Among 12 crystals that contain potassium, I looked for one with a transverse speed of sound of 1.427 km/s to within 0.070 km/s, running PBEsol in VASP on one candidate after the other. The mean nearest-neighbour distance of each candidate is already known from earlier calculations:

```
candidate  structure  mean nearest-neighbour distance (Å)
KLiZnTe2       I-4m2                               2.9036
KSnBi         P6_3mc                               3.1856
K2SrSb2O7     I4/mmm                               2.1379
KF         rock salt                               2.6547
K2IBrO6          R3m                               1.9796
K2Na2HCl3     I4/mmm                               2.7772
K2SrC2O6        R-3m                               1.6880
K2ZnH4        I4/mmm                               2.0856
K2PtIBr3        Amm2                               2.7224
K2PdAs2         Cmcm                               2.8106
CsKBr2        P4/mmm                               3.4738
K2MgH2F2      I4/mmm                               2.2161
```

For crystals that contain potassium, earlier results link a larger mean nearest-neighbour distance to a lower transverse speed of sound in most cases. This is used to pick the next candidate. For K2SrSb2O7, the first candidate, the result is 3.285 km/s. To bring the value down, the next candidate has a larger mean nearest-neighbour distance: CsKBr2 (3.4738 Å). The result is 1.405 km/s. That matches the target within the tolerance, so the search stops with this crystal.